At which share of Ti replaced by Hf does the lattice parameter b of Ba2SrTi3O9 (Cmmm) come to 17.2068 Å, within 0.0400 Å? This is answered with PBE in GPAW. The calculations cover only the settings 0, 33.3, 66.7 and 100 %.

The search starts at 0 %. This gives 16.9650 Å.

Too low a result at the end of the range leaves only one direction open. The first run gave such a result. The next run therefore uses 66.7 %. It yields 17.4806 Å.

A straight line through the last two points crosses the target at about 31 %. The run at 33.3 %, the nearest setting, gives 17.2108 Å.

This meets the target of 17.2068 Å within the tolerance. The search is complete.